### Adjusting share of N replaced by O to reach a chosen distance to the site's neighbours in VWN2 (P-6m2)

The distance to the site's neighbours of VWN2 (P-6m2) should come to 2.3332 Å (tolerance 0.0100 Å). The share of N replaced by O is varied, and each setting is calculated with PET-MAD-S 1.6 in UPET. Runs can be done only at 0, 5.56, 12.5 and 25 %.

The first setting tried is 5.56 %, which gives 2.1624 Å. The value is below the target. To learn the direction, 12.5 % is tried next and gives 2.1661 Å. Right direction, too short a step. The next run at 25 % gives 2.3341 Å. Close enough to 2.3332 Å. Stopped after three runs. Between the runs, the exact value of 2.3332 Å would be hit at roughly 24.93 %.

Below are the runs, in the order they were done.

| share replaced (%) | mean distance to neighbours (Å) |
|---|---|
| 5.56 | 2.1624 |
| 12.5 | 2.1661 |
| 25 | 2.3341 |